## Strain along a shortest lattice vector under uniaxial stress as a control on the band gap of WSeS (single layer)

This section traces a search for the strain along a shortest lattice vector under uniaxial stress at which the band gap of WSeS (single layer) equals 1.65 eV, within 0.02 eV, based on r2SCAN calculations performed in GPAW. No settings other than 0, +1, +2 and +4 % were considered in the runs.

The search opens with a run at 0 %, which gives 1.78 eV. Starting from an end setting, the search obtained a value above the target, so only settings on the opposite side remain under consideration. Of these, +1 % is taken next and gives 1.73 eV.

A straight line through the last two runs reaches the target at about +2.6 %. The nearest available setting is +2 %, which gives 1.65 eV. The value falls within the tolerance, and the search stops here, having used three runs.